Locating the pressure that yields a desired minimum direct gap for Li2La2Ti3O10 (I4/mmm)

Using VASP with PBEsol+U, we search for the pressure that brings the minimum direct gap of Li2La2Ti3O10 (I4/mmm) to 2.605 eV within 0.010 eV. The structures used here were obtained from an earlier relaxation with PBEsol. Calculations are available only at 0, 4, 8, 12 and 16 GPa.

The first run, at 0 GPa, gives 2.797 eV. The first run used a setting at one end of the available range and gave a value above the target, so only settings on one side remain. The next run, at 8 GPa, gives 2.694 eV. The last two results, joined by a straight line, meet the target at roughly 14.9 GPa. At 16 GPa, the nearest setting, the calculation yields 2.535 eV. A linear estimate from the last two points places the target near 12.5 GPa. We run the closest setting, 12 GPa, and obtain 2.610 eV. This lies within the tolerance, and the search ends after four runs.